### Dependence of the minimum direct gap of AlGa2InSb4 (R3m) on biaxial strain in the (0001) plane

This section finds the biaxial strain in the (0001) plane giving AlGa2InSb4 (R3m) a minimum direct gap of 0.194 eV, within 0.009 eV, using r2SCAN calculations in VASP 6.6.1. Calculations are available only at -3, -1.5, 0 and +1.5 %.

Starting value: 0.265 eV at 0 %.

Above target, direction unknown. Next run at +1.5 %: 0.189 eV. This value meets the target within the tolerance, and the search is finished after two runs.